We are looking among 11 crystals of space group P3m1 for one with a density of 4.38 g/cm³, to within 0.09 g/cm³. Each candidate is calculated separately with PET-OMAD-S in UPET. For every candidate we already know the mean atomic mass. It is listed below.

| candidate | mean atomic mass (u) |
|---|---|
| AlSb2As3 | 83 |
| Zn3HgSe2S2 | 77 |
| Al2In6AsP7 | 65 |
| ZnHgTeSe | 118 |
| SiSn2Pb | 118 |
| ZnCdSnTe3 | 113 |
| MgCdHgS3 | 72 |
| MgZnBeTe3 | 80 |
| Sc2AlInN4 | 36 |
| Al3Sb2P | 59 |
| NaLi5P2 | 15 |

To pick candidates we lean on earlier results for crystals of space group P3m1: those with a higher mean atomic mass mostly have a higher density.

1. We start with ZnHgTeSe, which gives 6.93 g/cm³.
2. Above target, so we go to Al3Sb2P, whose mean atomic mass is lower at 59 u. Result: 3.79 g/cm³.
3. Drawing a straight line through the last two points, we expect the target near a mean atomic mass of 70 u. So we take MgCdHgS3 (72 u) and get 4.97 g/cm³.
4. A straight line through the last two results puts the target at a mean atomic mass of about 66 u. Of the candidates left, Al2In6AsP7 comes nearest (65 u), and it gives 4.40 g/cm³.

This is close enough to the target of 4.38 g/cm³, and the search ends with this crystal after four runs.